Crystals of space group R3m with a prescribed effective hole mass

An effective hole mass of 0.66 mₑ, within 0.02 mₑ, is sought among 10 crystals of space group R3m, calculating the candidates one by one with r2SCAN in VASP 6.6.1. The minimum direct gap of each candidate, known from earlier calculations, is listed below.

```
candidate    minimum direct gap (eV)
GaIn4P5                         0.86
B5As4P                          2.80
Al2Ga3As5                       1.32
Zn3CdHgS5                       1.17
Cd5SeS4                         1.18
KYBr2Cl2                        4.61
ZnCd2Hg2Te5                     0.35
ScGaO3                          2.65
ZnHg2PbTe4                      0.50
Ti2Pt2SiGe                      1.45
```

Earlier results for crystals of space group R3m show that those with a larger minimum direct gap mostly have a larger effective hole mass. The choice of candidate follows this rule.

The search starts with ZnCd2Hg2Te5, which gives 0.09 mₑ. This result is too low, so a crystal with a larger minimum direct gap is taken next: ScGaO3, with a minimum direct gap of 2.65 eV. It gives 0.74 mₑ. Since the result lies above the target, the next candidate should have a smaller minimum direct gap. The choice is Ti2Pt2SiGe (1.45 eV), giving 0.65 mₑ. The result meets the target of 0.66 mₑ within the tolerance, so this is the crystal sought.